The question is at which biaxial strain in its plane the ionisation energy of BiSbTeSe2 (single layer) reaches 5.95 eV, within 0.01 eV. Calculations with HSE06@PBE in GPAW answer it. Structures were not relaxed in this step. They had been relaxed beforehand with PBE. Calculations can be performed at 0, +1, +2 and +3 % and at no other setting.

Run 1: +2 %. Result: 6.09 eV. This value is too high. One run does not show which way to go. A second run is therefore made at 0 %. It gives 5.95 eV. This matches the target of 5.95 eV closely enough. The search ends.